The aim is to find the shear strain between [010] and [001] at which Al6SbAs2P3 (C2) has a minimum direct gap of 1.72 eV (tolerance 0.01 eV). Calculations were run with HSE06@PBE in GPAW 26.7.0. The calculations use structures previously relaxed with a different method, PBEsol. The available settings are limited to 0, +1.2, +2.4 and +3.6 %.

The search begins at 0 %, which yields 1.81 eV. The first run used a setting at one end of the available range, and its value was too high. Only settings on one side therefore remain, and the next is +2.4 %, which gives 1.72 eV. That lies close enough to 1.72 eV, and the search stops after two runs.